The question is at which shear strain between [1-100] and [11-20] the band gap of La2O3 (P-3m1) reaches 3.602 eV, within 0.008 eV. Calculations with LDA in Quantum ESPRESSO answer it. The geometries come from an earlier relaxation with PBEsol, a separate method. We can run calculations at the following settings only: 0, +2.25, +4.5 and +6.75 %.

The first setting tried is 0 %. The calculation gives 3.753 eV. With the starting setting at the edge of what is available and its result above the target, the search can only proceed in one direction. It moves to +4.5 %, where the calculation returns 3.668 eV.

By a linear estimate, the target lies at about +8.0 %. We take the nearest available setting, +6.75 %. The result is 3.601 eV. This value is close enough to 3.602 eV. The search ends after three runs.

The table below gives each run in turn. The sequence matches the order of the work.

| strain (%) | band gap (eV) |
|---|---|
| 0 | 3.753 |
| 4.5 | 3.668 |
| 6.75 | 3.601 |